The pressure at which Al3Pt2 (P-3m1) reaches a given basal-plane product of resistivity and mean free path

The runs below search for the pressure that gives Al3Pt2 (P-3m1) a basal-plane product of resistivity and mean free path of 13.717 ×10⁻¹⁶ Ω m², allowing 0.030 ×10⁻¹⁶ Ω m² either way. They were done with PBE in VASP. Calculations exist at 0, 4, 8, 12 and 16 GPa. Settings in between were not run.

At 8 GPa, the first calculation gives 14.006 ×10⁻¹⁶ Ω m². The result lies above the target. To learn which way to go, a second run is made at 12 GPa, giving 13.841 ×10⁻¹⁶ Ω m².

Following a straight line through the two most recent runs, the target would be met at roughly 15.0 GPa. At 16 GPa, the nearest setting, the result is 13.717 ×10⁻¹⁶ Ω m². The result is within the tolerance, so the search stops here.